## Matching a required Fermi velocity within crystals of space group P3m1

The task in this entry is to find, among 9 crystals of space group P3m1, one whose Fermi velocity is 1.678 ×10⁵ m/s within 0.200 ×10⁵ m/s. Each candidate is calculated separately with PBE in SIESTA. The mean nearest-neighbour distance of each candidate is known from earlier calculations and is listed below.

| candidate | mean nearest-neighbour distance (Å) |
|---|---|
| InNiAuSn | 2.66 |
| CdSnN2 | 2.13 |
| Mo2GeSn | 2.65 |
| CrMoC | 2.02 |
| WMoCO | 2.02 |
| PdPtSbAs | 2.70 |
| AlAuO2 | 1.91 |
| Ni2PF | 2.01 |
| ZrWN | 2.18 |

In earlier results for crystals of space group P3m1, crystals with a larger mean nearest-neighbour distance mostly had a higher Fermi velocity. I rely on this when picking the next candidate.

Beginning with CrMoC, I get 4.224 ×10⁵ m/s.

The value exceeds the target. Next comes AlAuO2, with a smaller mean nearest-neighbour distance of 1.91 Å, and it gives 1.393 ×10⁵ m/s.

On a straight line through the last two results the target lies at a mean nearest-neighbour distance of about 1.92 Å, so I go to Ni2PF, which comes nearest among the rest at 2.01 Å. It yields 1.720 ×10⁵ m/s.

This is the crystal I was looking for.